### Required strain along [100] under uniaxial stress for a given mean nearest-neighbour distance of AgMo3 (P2/m)

Goal: find the strain along [100] under uniaxial stress that brings the mean nearest-neighbour distance of AgMo3 (P2/m) to 2.5860 Å within 0.0010 Å, using LDA calculations in GPAW. Runs are available only at -1.5, 0, +1.5 and +3 %.

My first setting was 0 %, which gives 2.5948 Å. Status: the value is too high. From physics, stretching a crystal usually moves its atoms apart. I therefore ran −1.5 % next, which returned 2.5862 Å. This is close enough to the target of 2.5860 Å, and the search ends after two runs.